The aim is to find the biaxial strain in the (001) plane that gives Cd4Te3Se (P-43m) a strain normal to the plane of -2.2 %, to within 0.2 %. Runs with PBEsol in GPAW 26.7.0 settle the question. Runs are available only at the following settings: -1.6, -0.8, +0.8 and +1.6 %.

At -1.6 %, the starting point, the result is 2.2 %. At this point the value is too high. We know that a crystal that is stretched in a plane usually gets thinner across it. Following that, the next choice is +0.8 %, and the result is -1.1 %. A linear estimate from the last two runs points to about +1.60 %. The run is made at +1.6 %, the nearest available setting, and yields -2.2 %. This result is close enough to the target of -2.2 %, and the search stops after three runs.

The table below lists all of these runs in the order in which they were made.

\begin{tabular}{lr}
\hline
strain (\%) & normal strain (\%) \\
\hline
-1.6 & 2.2 \\
0.8 & -1.1 \\
1.6 & -2.2 \\
\hline
\end{tabular}